To find which of 14 crystals that contain iron has a net spin moment per atom of 1.24 μB within 0.05 μB, candidates are calculated one at a time with LDA in Quantum ESPRESSO. The calculations start from structures that had already been relaxed with PBE.

Earlier calculations give the density of states near the Fermi level of each candidate, as listed below.

```json
[
  {"candidate": "AlFePN", "structure": "P3m1", "DOS within 0.2 eV of the Fermi level (states/eV per atom)": 0.807},
  {"candidate": "FeNiC2O6", "structure": "R-3", "DOS within 0.2 eV of the Fermi level (states/eV per atom)": 0.489},
  {"candidate": "CrFeAs2", "structure": "P-3m1", "DOS within 0.2 eV of the Fermi level (states/eV per atom)": 0.709},
  {"candidate": "ZnFeNi2", "structure": "Pmmm", "DOS within 0.2 eV of the Fermi level (states/eV per atom)": 0.719},
  {"candidate": "FeNi", "structure": "R-3m", "DOS within 0.2 eV of the Fermi level (states/eV per atom)": 0.927},
  {"candidate": "AlFe3", "structure": "Fm-3m", "DOS within 0.2 eV of the Fermi level (states/eV per atom)": 0.892},
  {"candidate": "FePd3", "structure": "Cu3Au type", "DOS within 0.2 eV of the Fermi level (states/eV per atom)": 0.990},
  {"candidate": "MnFePdPt", "structure": "P4mm", "DOS within 0.2 eV of the Fermi level (states/eV per atom)": 1.214},
  {"candidate": "YFeO3", "structure": "R3c", "DOS within 0.2 eV of the Fermi level (states/eV per atom)": 0.644},
  {"candidate": "Ba2FeMoO6", "structure": "Fm-3m", "DOS within 0.2 eV of the Fermi level (states/eV per atom)": 0.211},
  {"candidate": "FeNi2", "structure": "I4/mmm", "DOS within 0.2 eV of the Fermi level (states/eV per atom)": 0.894},
  {"candidate": "Fe3Sn", "structure": "Fm-3m", "DOS within 0.2 eV of the Fermi level (states/eV per atom)": 0.902},
  {"candidate": "Fe2CoNi", "structure": "P4mm", "DOS within 0.2 eV of the Fermi level (states/eV per atom)": 1.080},
  {"candidate": "AlFe2B2", "structure": "Cmmm", "DOS within 0.2 eV of the Fermi level (states/eV per atom)": 0.543}
]
```

Earlier results for crystals that contain iron show that those with a higher density of states near the Fermi level mostly have a larger net spin moment per atom. This guides the choice of the next candidate.

Starting with Fe3Sn, the net spin moment per atom comes out at 1.62 μB.

Too high, so ZnFeNi2 is tried next, with a lower density of states near the Fermi level of 0.719 states/eV per atom. Its result is 0.88 μB.

A linear estimate places the target at a density of states near the Fermi level of about 0.808 states/eV per atom. The nearest candidate still available is AlFePN, with 0.807 states/eV per atom, and its result is 0.90 μB.

Since the value is too low, the search turns to a higher density of states near the Fermi level, choosing FeNi2 (0.894 states/eV per atom). It gives 1.27 μB.

This crystal is the one that was looked for, so the search ends after four runs.